Among 14 crystals of three elements, we look for a minimum direct gap of 1.99 eV within 0.10 eV, computing each candidate with BLYP in Quantum ESPRESSO 7.5. Before these calculations, we relax the crystal structures with PBE. For each candidate we already know the mean atomic mass, given below:

```
candidate         mean atomic mass (u)
Ta3NbO10 (Pm)                       57
SiGeO4 (F-43m)                      27
MgZn2O3 (P3m1)                      34
CaBi2O4 (Imma)                      75
YGaN2 (I4_1/amd)                    47
Si2CN4 (Aea2)                       18
AgBiSe2 (R-3m)                     119
CaBi2O4 (Cmcm)                      75
ScAlO3 (Pnma)                       24
Al3SbAs2 (Imm2)                     59
AlInP2 (R3m)                        51
AlGaO3 (R3c)                        29
YInN2 (I4_1/amd)                    58
Pb2TeSe (P4/mmm)                   155
```

Among crystals of three elements, a higher mean atomic mass has mostly gone together with a smaller minimum direct gap in earlier results, and the search makes use of this.

1. We start with SiGeO4. The calculation gives 4.12 eV.
2. This is too high, so we take a crystal with a higher mean atomic mass next: CaBi2O4 (Imma), whose mean atomic mass is 75 u. It gives 1.96 eV.

This crystal is the one the search looks for, and the search ends after two runs.